The search covers 11 crystals with the antifluorite structure, with the goal of a maximum zone-centre phonon frequency without LO shift of 176 cm⁻¹ to within 8 cm⁻¹. Candidates are calculated one by one with r2SCAN as implemented in GPAW 26.7.0. Before the search, the mean atomic mass of all candidates is known. The values are given below.

| candidate | mean atomic mass (u) |
|---|---|
| Be2Si | 15.37 |
| Mg2Pb | 85.27 |
| Mg2Si | 25.56 |
| In2Si | 85.91 |
| In2Pb | 145.61 |
| Mg2Ge | 40.41 |
| In2Pt | 141.57 |
| Cd2Pb | 144.01 |
| Zn2Ge | 67.80 |
| V2Co | 53.61 |
| Mg2Sn | 55.77 |

Earlier results for crystals with the antifluorite structure show that those with a higher mean atomic mass mostly have a lower maximum zone-centre phonon frequency without LO shift. This guides the choice of candidates.

The first candidate is Mg2Pb, whose maximum zone-centre phonon frequency without LO shift comes out as 221 cm⁻¹. Since the result is above the target, a crystal with a higher mean atomic mass is chosen next. This is In2Si, whose mean atomic mass is 85.91 u, and its result is 172 cm⁻¹. That result is within the tolerance, so this is the crystal that was sought.